## Searching crystals that contain lithium for a wanted mean nearest-neighbour distance

Which of 12 crystals that contain lithium has a mean nearest-neighbour distance of 2.06 Å, within 0.04 Å? The mean nearest-neighbour distance is calculated with PBEsol in VASP 6.6.1, one candidate at a time. Below, the known mean atomic mass of each candidate is listed:

| candidate | structure | mean atomic mass (u) |
|---|---|---|
| LiZnAlF6 | P312 | 24 |
| Li2VBiO6 | P4/m | 37 |
| NaLiAg6I8 | F-43m | 106 |
| Cs2LiInCl6 | Fm-3m | 60 |
| Li4LaNbN4 | P2/m | 32 |
| Li2SiN2 | I4/mmm | 14 |
| LiAlSe2 | Pna2_1 | 48 |
| LiIn | R-3m | 61 |
| LiDySe2 | R-3m | 82 |
| NaLi3VInO6 | P1 | 25 |
| Li2BiSbO6 | P4/m | 44 |
| Li4SO3 | P3m1 | 13 |

Earlier results for crystals that contain lithium show that those with a higher mean atomic mass mostly have a larger mean nearest-neighbour distance, and this guides the choice.

The search begins with LiIn, whose mean nearest-neighbour distance is 3.01 Å.

Since the result is too high, we pick a crystal with a lower mean atomic mass, namely Li4SO3 (13 u), and get 1.90 Å.

A straight line through the last two results puts the target at a mean atomic mass of about 20 u. Among the candidates left, LiZnAlF6 comes nearest (24 u), and it gives 1.86 Å.

Against the rule of thumb, LiZnAlF6 takes the result further from the target. Clearly mean atomic mass is not the only factor, and the search continues. With the value below the target, Li4LaNbN4 is chosen for its higher mean atomic mass of 32 u. It yields 2.04 Å.

Here the search ends, since this is the crystal we wanted.